Searching crystals of space group I-4 for a crystal with a wanted band gap

Among 13 crystals of space group I-4, we look for a band gap of 1.55 eV, allowing 0.09 eV. Candidates are calculated one after another with LDA in SIESTA.

For each candidate, the volume per atom is already known from earlier calculations:

| candidate | volume per atom (Å³) |
|---|---|
| Na2SbPN4 | 12.7 |
| AlGaCu2Se4 | 21.4 |
| BaW2PbO8 | 15.1 |
| ZrHfSn2O8 | 11.1 |
| BaCdW2O8 | 13.8 |
| LiAl2AgTe4 | 29.0 |
| Li2CuPS4 | 17.7 |
| LiCdPS4 | 21.7 |
| NaLiGa2Te4 | 31.0 |
| AlGaCu2S4 | 18.0 |
| Al2CuAgTe4 | 28.0 |
| AlGaCu2Te4 | 26.7 |
| ZrHfTi2O8 | 10.3 |

Earlier results for crystals of space group I-4 show that those with a larger volume per atom mostly have a smaller band gap, which guides our choice among them.

Starting with ZrHfSn2O8, we obtain a band gap of 3.02 eV. The value is above the target. The next candidate should have a larger volume per atom. LiCdPS4 has 21.7 Å³, and it gives 2.57 eV. To bring the value down, the search moves to a larger volume per atom and takes LiAl2AgTe4 (29.0 Å³), which gives 1.96 eV. The result is above the target. Next is NaLiGa2Te4, with a larger volume per atom of 31.0 Å³, giving 1.60 eV. This crystal is the one we were looking for, and the search ends here after four runs.